Screening crystals that contain zirconium by band gap

The search asks which of 10 crystals that contain zirconium has a band gap of 0.60 eV, within 0.02 eV. The band gap is calculated with rev-vdW-DF2 in VASP 6.6.1, one candidate at a time. The crystal structures used here had already been relaxed with PBE+D3(BJ) before these calculations were run. The known mean atomic masses of the candidates are given in the table that follows.

```
candidate,structure,mean atomic mass (u)
ZrPtSe2S2,P2/m,85
Zr2Sn3Se5S5,P3m1,73
ZrMoTeO8,P3m1,40
ZrS2,CdI2 type,52
ZrHf2NbTe8,P-3m1,130
ZrHf2TiS8,P2/m,63
ZrHfSn3Se5S5,P3m1,79
Zr2W2Se3S5,P3m1,79
ZrHf3Se7S,Cm,101
ZrMoTe2Se2,Cm,100
```

The choice of candidates followed a trend seen in earlier results for crystals that contain zirconium, where a higher mean atomic mass mostly comes with a smaller band gap. The search starts with ZrMoTe2Se2, whose band gap comes out at 0.00 eV. That result is too low, so the next candidate is a crystal with a lower mean atomic mass: ZrPtSe2S2, whose mean atomic mass is 85 u. It gives 0.33 eV. A linear estimate from the last two results suggests a mean atomic mass of about 73 u. Among the crystals not yet calculated, Zr2Sn3Se5S5 is the closest, at 73 u, and its result is 0.35 eV. The result is too low. A crystal with a lower mean atomic mass is chosen next, namely ZrHf2TiS8, with 63 u, and the calculation gives 0.30 eV. The result for ZrHf2TiS8 moved away from the target, against the rule of thumb, which shows that the mean atomic mass is not all that matters. The search continues from here. Since the value lies below the target, the search moves to a lower mean atomic mass and takes ZrS2 (52 u), which yields 0.61 eV. This crystal is therefore the one the search was looking for, found after five runs.